Target: a Fermi velocity of 9.811 ×10⁵ m/s for TaC (rock salt), with a tolerance of 0.009 ×10⁵ m/s. The setting to vary is the pressure, and the calculations use PBE in ABINIT 10.8.3. The settings available for the runs are 0, 2, 4, 6 and 8 GPa, and no others.

We start at 0 GPa and get 9.678 ×10⁵ m/s. The value from the first run, made at the extreme setting, is too low. With only one direction left, we take 4 GPa next. The result is 9.768 ×10⁵ m/s. The linear estimate from the last two runs puts the target near 5.9 GPa. We run at 6 GPa, the closest setting available, and get 9.813 ×10⁵ m/s. That result is close enough to the target of 9.811 ×10⁵ m/s, and we stop after three runs.

All runs so far are collected in the following table, in chronological order.

| pressure (GPa) | mean Fermi velocity (×10⁵ m/s) |
|---|---|
| 0 | 9.678 |
| 4 | 9.768 |
| 6 | 9.813 |